This experiment searches 11 crystals that contain chlorine for a band gap of 5.944 eV, with a tolerance of 0.100 eV. The band gap of each candidate is obtained separately with PBE0@PBE in GPAW. Geometries were taken from a prior relaxation with LDA.

The candidates with their known mean atomic mass are as follows.

```
candidate  structure  mean atomic mass (u)
Li6MgCl8       Fm-3m                    23
CdBiClO2        Cmcm                    78
BaBiClO2        Cmcm                    83
Tl2TeCl6       Fm-3m                    83
Ba2Cl2O         Ibam                    72
K4IBrCl2        P2/c                    54
K2BrCl          R-3m                    48
Li6CdCl8       Fm-3m                    29
K2ICl           R-3m                    60
PbBiClO2        Cmcm                    97
SrBiClO2        Cmcm                    73
```

Earlier work on crystals that contain chlorine shows that a higher mean atomic mass is mostly found together with a smaller band gap, and this is used to direct the search.

The calculation of PbBiClO2, as first candidate, yields 3.568 eV. This is too low, so a crystal with a lower mean atomic mass is taken next: K4IBrCl2 (P2/c), with 54 u. It gives 6.113 eV. Linear estimate from the last two results: a mean atomic mass of about 57 u. The closest candidate left is K2ICl, at 60 u, which gives 5.771 eV. After three runs, the search was stopped. The selection rule, applied to the data collected, places the required mean atomic mass between 54 u and 60 u. No untried candidate lies within these bounds. Nearest result: K4IBrCl2 (P2/c), with 6.113 eV.